## Setting the band gap of Sc2O3 (R-3c) by share of Sc replaced by Ga

This search finds the share of Sc replaced by Ga that gives Sc2O3 (R-3c) a band gap of 2.400 eV, within 0.090 eV. Each run is a PBE calculation in the unnamed code. Calculations are available only at 0, 37.5, 50, 75 and 100 %.

A first calculation at 50 % returns 3.625 eV. The value lies above the target. With one point the direction is unknown, so a second run follows at 0 %, giving 4.178 eV. Wrong direction. The run at 75 %, on the other side, gives 3.083 eV. That moved toward the target but fell short, so the search continues to 100 %, which gives 2.408 eV. That result meets the target of 2.400 eV within the tolerance. The search stops after four runs.